# Dependence of the mean nearest-neighbour distance of GaS (R-3m) on the biaxial strain in the (0001) plane

At which biaxial strain in the (0001) plane does the mean nearest-neighbour distance of GaS (R-3m) come to 2.3175 Å, within 0.0020 Å? I answered this with calculations using r2SCAN+rVV10 in the unnamed plane-wave code. Only -2.4, -1.2, 0, +1.2 and +2.4 % can be used as settings.

Starting at 0 %, I obtain 2.3306 Å.

At this point the result was too high. It is known that stretching a crystal usually moves its atoms apart, so the next run used -1.2 % and gave 2.3184 Å.

This is within the tolerance of the target, so I stopped the search here.